The target is a band gap of 2.045 eV, within 0.100 eV. There are 12 crystals that contain zinc to choose from. Each is calculated in turn with r2SCAN in the unnamed plane-wave code. Earlier calculations give the mean nearest-neighbour distance of each candidate. The table lists these values.

| candidate | structure | mean nearest-neighbour distance (Å) |
|---|---|---|
| MgZn3SeS3 | R3m | 2.373 |
| La2Zn17 | R-3m | 2.638 |
| Mg2Zn2CdS5 | Imm2 | 2.406 |
| HfZnBi | P4/mmm | 3.048 |
| Mg2ZnTl | F-43m | 3.025 |
| Ac2ZnPb | Heusler | 3.510 |
| ZnGa2Se4 | I-4 | 2.428 |
| Zn4S3O | P6_3mc | 2.119 |
| MgZnGaAgS4 | I-4 | 2.344 |
| Zn3CdTe3Se | P3m1 | 2.626 |
| ZnPbTeSe | P3m1 | 2.688 |
| Mg2ZnCd4S7 | R-3m | 2.648 |

We choose candidates using a trend in earlier results for crystals that contain zinc. In these, the band gap is mostly smaller when the mean nearest-neighbour distance is larger.

Mg2ZnTl is the first candidate. It gives 0.000 eV.

This is under the target. Next is MgZn3SeS3, with a smaller mean nearest-neighbour distance of 2.373 Å. The result is 2.623 eV.

Joining the last two results by a straight line points to a mean nearest-neighbour distance near 2.517 Å. ZnGa2Se4 is nearest among those left, with 2.428 Å, and gives 2.041 eV.

The value fits the target within the tolerance. The search ends after three runs.